Among 11 crystals that contain tellurium, I searched for one with a density of states near the Fermi level of 0.31 states/eV per atom, within 0.01 states/eV per atom. The calculations used LDA (VWN) in FLEUR MaX-R8.1, one candidate per run. The geometries come from an earlier relaxation with r2SCAN. That is not the method behind the values here.

Each candidate's mean atomic mass is already available. I list them below.

```
candidate   structure  mean atomic mass (u)
Zr2TeC       P6_3/mmc                 80.51
GaAuTe2         P-3m1                130.47
BeTe        NiAs type                 68.31
GaIn2Te2Se       Immm                105.59
HgCdTe2        P4/mmm                142.05
GeSb2Te4         R-3m                118.08
MgCd2TeO6       Fm-3m                 47.27
Cd3TeSeS         P3m1                 95.98
BeTe        rock salt                 68.31
Ga2TeS           R-3m                 74.78
In2TeS           R-3m                 97.32
```

Earlier results for crystals that contain tellurium show that those with a higher mean atomic mass mostly have a higher density of states near the Fermi level. I used that to choose among the candidates.

I started with BeTe (NiAs type), which gives 0.16 states/eV per atom. The result is below the target. I moved to a crystal with a higher mean atomic mass, Cd3TeSeS with 95.98 u. It comes out at 0.24 states/eV per atom. The last two results, on a straight line, reach the target at a mean atomic mass near 120.19 u. Among the candidates left, GeSb2Te4 is nearest with 118.08 u. It comes out at 0.31 states/eV per atom. This is the one. The search among the crystals stops here.